# Finding the strain along [001] under uniaxial stress that gives ZrO2 (P4_2/nmc) the wanted transverse strain

For ZrO2 (P4_2/nmc), I'm looking for the strain along [001] under uniaxial stress that gives a transverse strain of -0.255 % ± 0.030 %, using MACE-MPA-0 in MACE. Calculations were possible at -2.4, -1.2, +1.2 and +2.4 %, and at no other settings.

Starting point -1.2 %, result 0.153 %.
A crystal that is stretched in one direction usually shrinks across it. Given that the value is too high, +2.4 % is the sensible next setting, and it gives -0.261 %.
That is within the tolerance, so the search stops here.